### Finding a crystal with a chosen density among crystals that contain molybdenum

Candidates are calculated one after another until one has a density of 3.034 g/cm³, within 0.500 g/cm³. The pool holds 15 crystals that contain molybdenum. The method is PBE in VASP.

The mean atomic mass of each candidate is already known. The table lists it.

```
candidate	mean atomic mass (u)
NiMoSi3 (cubic perovskite)	47.8
MoGe (WC type)	84.3
Zr2Mo (antifluorite)	92.8
Al4W5Mo7 (P1)	106.2
Mo2Sb (Pn-3m)	104.6
Os3Mo (Cu3Au type)	166.7
W3Mo2 (Fmmm)	148.7
HfMo (CsCl type)	137.2
VMo3 (Cu3Au type)	84.7
CrMo3 (Cu3Au type)	85.0
Ti5MoSi (P-6m2)	51.9
PtMo (Pmma)	145.5
Ta3Mo (I4/mmm)	159.7
Li2Mo3Sb (P-6m2)	70.6
MoP3 (ReO3 type)	47.2
```

For crystals that contain molybdenum, the mean atomic mass and the density tend to rise together. A higher mean atomic mass usually means a higher density. The search uses this pattern. First, NiMoSi3 is calculated. It gives 4.844 g/cm³. The value is too high. The search moves to a lower mean atomic mass. For MoP3, with 47.2 u, the result is 3.026 g/cm³. This crystal meets the target of 3.034 g/cm³. The search ends here.